At which pressure does the lattice parameter a of Si3GeO8 (Fmm2) reach 5.3232 Å, within 0.0020 Å? Rigid-ion Morse calculations in LAMMPS answer this. The answer is limited to the computed settings, which are 0, 3, 6 and 12 GPa.

Starting at 0 GPa, the run gives 5.3461 Å. The value so far is too high. Since pressure usually shortens the lattice parameters, the next run uses 6 GPa, which gives 5.3096 Å. Drawing a straight line through the last two runs puts the target near 3.8 GPa. The closest available setting is 3 GPa, which gives 5.3245 Å. The result lies within the tolerance, and the search stops here.